### Finding the strain along [1-100] under uniaxial stress that gives SiC (R3m) a target density

Calculations with non-SCC DFTB in DFTB+ are used to find at which strain along [1-100] under uniaxial stress the density of SiC (R3m) comes to 3.133 g/cm³, within 0.004 g/cm³. The choice of setting is limited to -1.2, 0, +1.2 and +2.4 %.

The search begins at 0 %, which gives 3.158 g/cm³. So far the value is too high. We know that stretching a crystal usually lowers its density. The search therefore moves to +1.2 % and obtains 3.130 g/cm³. This lies within the tolerance. The search stops here, after two runs.